We sought the biaxial strain in the (100) plane at which the electronic permittivity of LaYV2O8 (I-4) reaches 4.58, within 0.01, using r2SCAN calculations in the unnamed code. Runs are available at -3, -2, -1 and 0 % and at no other settings.

The first run, at 0 %, gives 4.55. Since the first run was made at an extreme setting and the value obtained was too low, the remaining settings all lie on one side. Of these, −2 % is the next, and it gives 4.62.

A linear estimate based on the last two points places the target near −0.9 %. We therefore ran at −1 %, the closest setting available, and obtained 4.58. This meets the target within the tolerance, and the search is therefore complete.